### The share of Hf replaced by Nb that gives HfC (rock salt) a chosen volume per atom

For HfC (rock salt), the volume per atom depends on share of Hf replaced by Nb. The aim is a value of 11.9 Å³, within 0.1 Å³. The calculations are done with PBE in Quantum ESPRESSO. The settings at which a calculation may be performed are restricted to 0, 25, 50, 75 and 100 %.

The first result is 12.6 Å³. It comes from the run at 0 %.

An end setting was tried first, and the value was too high. The remaining settings all lie on one side of it. Next comes 50 %, which gives 11.9 Å³.

The target is met within the tolerance. That ends the search after two runs.